# Selection of a crystal by band gap from films that contain aluminium

Among 11 films that contain aluminium, one with a band gap of 3.29 eV, within 0.10 eV, was sought. Candidates were calculated one after another with r2SCAN in the unnamed code. Earlier calculations had already given the mean nearest-neighbour distance for every candidate. These values are shown in the table.

\begin{tabular}{lrrr}
\hline
candidate & crystal structure & film & mean nearest-neighbour distance (Å) \\
\hline
AlGaPN(11-20) & R3m & 10.3 Å & 1.941 \\
AlGa3As2P2(010) & Cm & 3.9 Å & 2.318 \\
Ti3Al2Mo(11-20) & P-3m1 & 8.9 Å & 2.674 \\
AlN(10-10) & wurtzite & 16.3 Å & 1.852 \\
Li3AlGa2Se3S3(010) & Cm & 5.5 Å & 2.354 \\
Al2In2CoAu(11-20) & R-3m & 6.3 Å & 2.487 \\
ThAl2(11-20) & P6/mmm & 11.0 Å & 2.797 \\
AlCoAg(100) & I4mm & 8.7 Å & 2.460 \\
NaAlO2(11-20) & R-3m & 5.7 Å & 1.926 \\
AlAgO2(10-10) & P6\_3/mmc & 12.5 Å & 1.940 \\
Mn5Al3Co10Si2(110) & – & 10 Å, Si at the surface & 2.383 \\
\hline
\end{tabular}

The search drew on earlier results for films that contain aluminium, in which a larger mean nearest-neighbour distance mostly coincided with a smaller band gap.

For Mn5Al3Co10Si2(110), the first candidate, the result was 0.00 eV. Since the value fell short of the target, AlN(10-10) was chosen for its smaller mean nearest-neighbour distance of 1.852 Å. Its result was 3.26 eV. The match was found here, after two runs.